Which of the zinc vacancies has the wanted defect formation energy

Of 11 zinc vacancies, one is sought whose defect formation energy is 3.5 eV, within 0.1 eV. Runs use PBEsol in VASP, one candidate after another.

From earlier calculations, the candidates have the following values of outward shift of the neighbours.

| candidate | crystal structure | defect | mean outward shift of neighbours (Å) |
|---|---|---|---|
| Mg2Zn3O5 | R3m | Zn vacancy (site 3 of 3), cell of 29 atoms | 0.23 |
| ZnGeAsP | R3m | Zn vacancy, cell of 27 atoms | -0.23 |
| MgZn3O4 | Amm2 | Zn vacancy (site 1 of 2), cell of 31 atoms | 0.20 |
| MgZn5Se6 | Pmm2 | Zn vacancy (site 2 of 3), cell of 23 atoms | -0.15 |
| ZnSb2O6 | P4_2/mnm | Zn vacancy, cell of 35 atoms | 0.02 |
| Mg3Zn3Se5O | R3 | Zn vacancy (site 2 of 3), cell of 23 atoms | 0.44 |
| ZnCuO2 | P3m1 | Zn vacancy, cell of 35 atoms | 0.21 |
| MgZn2CdO4 | P3m1 | Zn vacancy (site 1 of 2), cell of 31 atoms | 0.17 |
| Zn3Cd2Se2S3 | R3m | Zn vacancy (site 3 of 3), cell of 29 atoms | -0.14 |
| ZnCd2Te2Se | P3m1 | Zn vacancy, cell of 23 atoms | -0.17 |
| ZnHgSeS | R3m | Zn vacancy, cell of 27 atoms | 0.01 |

Among zinc vacancies, a larger outward shift of the neighbours has mostly gone with a higher defect formation energy in earlier results. The search uses this as a guide, within zinc vacancies. The Zn vacancy in ZnGeAsP is calculated first and gives 2.5 eV. Since the value is too low, the Zn vacancy in Zn3Cd2Se2S3 is chosen for its larger outward shift of the neighbours of -0.14 Å. Its result is 3.5 eV. That result meets the target of 3.5 eV, and the search stops after two runs.